Using GPAW with PBEsol, I determine at which pressure the lattice parameter c of Cu2Ag3AuSn2 (Amm2) is 9.9573 Å, to within 0.0200 Å. I can run the calculations only at the following settings: 0, 5, 10, 15 and 20 GPa.

I start at 10 GPa. The result is 9.7120 Å. The result so far is too low. Since pressure usually shortens the lattice parameters, I move to 0 GPa, which gives 9.9557 Å. This is close enough to 9.9573 Å, so no further run is needed.